This memo sets out a search for the share of Cu replaced by Ag giving Co3Cu3Sn2 (Pmm2) a net spin moment per atom of 0.51 μB within 0.01 μB, using PBE calculations in FLEUR. The geometries used here are those obtained from an earlier relaxation with PBEsol. Calculations can only be run at the following settings: 0, 33.3, 66.7 and 100 %.

The first run, at 66.7 %, gives 0.42 μB. This is too low, and a single run does not show which way to go, so a second run was made at 33.3 %. It gives 0.39 μB. The last step went the wrong way, so the next run was at 100 %, on the other side. It gives 0.51 μB. That is close enough to the target, and the search stops at this point.